Among 12 crystals that contain sodium, we want the one whose Debye temperature lies within 9.0 K of 233.7 K. We calculate the Debye temperature for one candidate at a time with PBEsol, using the unnamed plane-wave code.

From earlier calculations, the mean nearest-neighbour distance of each candidate is already known:

| candidate | mean nearest-neighbour distance (Å) |
|---|---|
| Na6CdI8 (Fm-3m) | 3.10 |
| K2Na2I2O (I4/mmm) | 2.58 |
| NaAsSe2 (R-3m) | 2.77 |
| Na4Mg4SbP3 (Cm) | 2.67 |
| KNa2Cl3 (Immm) | 2.82 |
| K2Na3F5 (I4/mmm) | 2.32 |
| Ba2Na3SrP3 (Amm2) | 3.04 |
| Na2AlGaS4 (I-4) | 2.39 |
| NaHf2BiO6 (R3) | 2.11 |
| Na4Zn3HgAs4 (I-42m) | 2.73 |
| NaIn (Fd-3m) | 3.17 |
| NaZr2BiO6 (R3) | 2.11 |

Earlier results for crystals that contain sodium show that those with a larger mean nearest-neighbour distance mostly have a lower Debye temperature. We use this to guide the choice of the next candidate.

The calculation for Na6CdI8, our first candidate, returns 142.5 K. That is below the target, so the next candidate should have a smaller mean nearest-neighbour distance: Na4Zn3HgAs4, whose mean nearest-neighbour distance is 2.73 Å. It gives 229.6 K. That meets the requirement, and this crystal is the one the search was after. The search took two runs.